For Si (diamond), which share of Si replaced by Ge gives a shear modulus of 55.2 GPa? A result within 0.7 GPa counts. We find out with r2SCAN in the unnamed code. Keep the available settings in mind. They are 0, 25, 50, 75 and 100 %, and nothing in between.

At 25 %, the first run gives 66.2 GPa.

The result is too high. To see which way to go, we need a second run. At 0 % we get 68.6 GPa.

That step went the wrong way. So the next run is at 50 %, on the other side. It gives 64.0 GPa.

Good direction, but we need more. At 100 % the result is 55.5 GPa.

That falls within the tolerance. We are done after four runs.